Selecting among crystals that contain magnesium by band gap

This section follows a search through 15 crystals that contain magnesium for a band gap of 3.6 eV, with a tolerance of 0.2 eV, where each candidate was calculated in turn with PW91 in GPAW. The geometries were taken from an earlier relaxation with PBEsol. Each candidate's mean atomic mass, available before the search, appears in the table below.

```
candidate           structure  mean atomic mass (u)
NaMgHBr2                 P2/m                 41.62
MgCuBi           half-Heusler                 98.94
Mg2Si            antifluorite                 25.56
KMgF3        cubic perovskite                 24.08
MgCdPt4                   P-6                152.84
Mg5Zn5Ag2                  Pm                 55.35
MgZnGa4O8               F-43m                 35.47
Rb2MgC2O6                R-3m                 28.66
MgO                  wurtzite                 20.15
MgSn3O4                    Pm                 55.55
Mg3Zn3Se2S4                R3                 46.27
Y2MgSb2                P4/mbm                 89.13
MgZnTeSe                  R3m                 74.06
MgAg2                    Cmcm                 80.02
NaMgPt4                   P-6                137.94
```

For crystals that contain magnesium, previous results indicate that the band gap is mostly smaller when the mean atomic mass is higher, and the search made use of this. MgAg2 is taken first, and its band gap comes to 0.0 eV. Since the result lies below the target, the next candidate has a lower mean atomic mass. It is MgO, at 20.15 u, and it gives 3.5 eV. This is the crystal the search was looking for, so no further candidates were examined.